This search aims to find the biaxial strain in its plane at which W2Se3S (single layer) attains a maximum zone-centre phonon frequency without LO shift of 381.97 cm⁻¹, to within 0.80 cm⁻¹, using PBE calculations in the unnamed plane-wave code. Only the settings -2, -1, 0, +1 and +2 % were available for the calculations, and any answer must be drawn from them.

We begin at -1 %, which yields 385.86 cm⁻¹. Since the value is too high and one point gives no direction, we try +1 % next, which yields 377.79 cm⁻¹. Following a linear estimate of about 0.0 % from the last two runs, we take the closest available setting, 0 %, which gives 381.87 cm⁻¹. That is close enough to the target of 381.97 cm⁻¹, and the search is complete after three runs.